Find, with PBEsol in VASP 6.6.1, the biaxial strain in the (100) plane that gives Zr2NiPtSi4 (Pm) a volume per atom of 16.006 Å³ within 0.040 Å³. Runs are possible only at -1.5, 0, +1.5 and +3 %.

First, at 0 %, the result is 15.514 Å³. Stretching a crystal usually gives it more volume. With the value too low, the search moves to +3 %, which gives 16.012 Å³. The target of 16.006 Å³ is met within the tolerance, and the search stops here.